There are 14 crystals of space group R3m to choose from. We look for one with an elastic constant C33 of 392.0 GPa, within 10.0 GPa. The elastic constant C33 is calculated with PET-OMAD-S in UPET 0.3.1, one candidate at a time.

The table below lists the formation energy of each candidate from earlier calculations.

| candidate | formation energy (eV/atom) |
|---|---|
| LiSiGe | −0.09 |
| AlGa3Bi4 | 0.07 |
| Al4GaP5 | −0.53 |
| InAuTe2 | −0.12 |
| Ga4SbAs2P | −0.25 |
| MgZn3HgS5 | −0.79 |
| BeHg4Te4Se | −0.14 |
| InBAsP | 0.03 |
| TaNb2WC4 | −0.44 |
| Ga7Sb6As | −0.14 |
| Hf3Ta2Nb2N7 | −1.48 |
| Ga4In3Sb7 | −0.08 |
| CdSnBiP | 0.03 |
| HfMoC | −0.45 |

Earlier data on crystals of space group R3m help here. In these, the elastic constant C33 is mostly lower where the formation energy is higher. This tells us which candidate to try. We start with HfMoC. The result is 314.9 GPa. This is too low. So we pick a crystal with a lower formation energy: MgZn3HgS5, with −0.79 eV/atom. It gives 121.5 GPa. The result for MgZn3HgS5 moved away from the target. This goes against the rule of thumb. So the formation energy is not all that counts. We continue the search. We are below the target. Next is Hf3Ta2Nb2N7, with a lower formation energy of −1.48 eV/atom. Its result is 389.9 GPa. The value agrees with 392.0 GPa within the tolerance. So this crystal is the one we wanted.